At what pressure does the lattice parameter a of AlCuAgPt (Pmmm) reach 3.584 Å, to within 0.007 Å? We answer this with PBEsol calculations in VASP. Since calculations could be done at 0, 3, 6 and 9 GPa only, the question must be answered among these values.

At 9 GPa, the starting point, the result is 3.518 Å.

6 GPa is the next choice: the value is too low, and pressure usually shortens the lattice parameters. It yields 3.541 Å.

Drawing a straight line through the last two results, we expect the target near 0.4 GPa. We therefore run at 0 GPa, the closest available setting, and obtain 3.602 Å.

The linear estimate from the last two runs is about 1.8 GPa. The nearest setting we can use is 3 GPa, giving 3.568 Å.

The target of 3.584 Å lies between the results for 0 GPa and 3 GPa, which are neighbouring settings, but neither result is within the tolerance. The closer of the two is 3 GPa, at 3.568 Å. A straight line between them would reach the target at about 1.6 GPa.

All of the calculations mentioned so far appear below, listed in the order in which they were run.

```
pressure (GPa)  a (Å)
9               3.518
6               3.541
0               3.602
3               3.568
```